At which strain along [100] under uniaxial stress does the maximum zone-centre phonon frequency without LO shift of Si2Ge (C2/m) come to 523.2 cm⁻¹, within 1.0 cm⁻¹? We run Tersoff calculations in LAMMPS to find out. At present the workflow accepts just the settings 0, +1.2, +2.4 and +3.6 %.

The first result is 531.8 cm⁻¹, at 0 %. At the outermost setting the first run gives a value that is too high. The remaining candidates all lie on one side, and the next run, with +2.4 %, gives 513.3 cm⁻¹. By a linear estimate, the target lies at about +1.1 %. The run at +1.2 %, the nearest available setting, gives 522.7 cm⁻¹. The result matches 523.2 cm⁻¹ within the tolerance, and the search stops after three runs.